Looking for a target minimum optical phonon frequency among crystals of space group R3m

Using PET-OMat-S+D3(BJ) in UPET, we calculate the minimum optical phonon frequency of 11 crystals of space group R3m one by one until one comes within 2.00 cm⁻¹ of 54.07 cm⁻¹.

Here is the mean nearest-neighbour distance of each candidate, taken from earlier calculations.

```
candidate,mean nearest-neighbour distance (Å)
Ga4In3As7,2.50
Cd2AsCl,2.62
Ga4In3P7,2.40
Ga3In2N5,1.99
MgZn4Se4S,2.43
AlGa4P5,2.36
SbAsTe2S,2.84
GaInP2,2.41
Y2Sc3In2N7,2.30
AlInP2,2.40
Ga4In3Sb7,2.69
```

The choice is guided by a trend seen in earlier results for crystals of space group R3m: the ones with a larger mean nearest-neighbour distance mostly have a lower minimum optical phonon frequency. We start with Ga4In3P7, which gives 33.84 cm⁻¹. The result is below the target, so we move to a smaller mean nearest-neighbour distance and try Ga3In2N5, at 1.99 Å. It gives 60.87 cm⁻¹. The result is above the target, so we move to a larger mean nearest-neighbour distance and try Y2Sc3In2N7, at 2.30 Å. It gives 63.30 cm⁻¹. For Y2Sc3In2N7, the value went the wrong way despite the rule of thumb. Clearly the mean nearest-neighbour distance does not tell the whole story, but we keep going. To bring the value down, we choose a crystal with a larger mean nearest-neighbour distance, namely AlGa4P5 (2.36 Å). The result is 55.99 cm⁻¹. This is close enough to the target of 54.07 cm⁻¹, so the search ends with this crystal after four runs.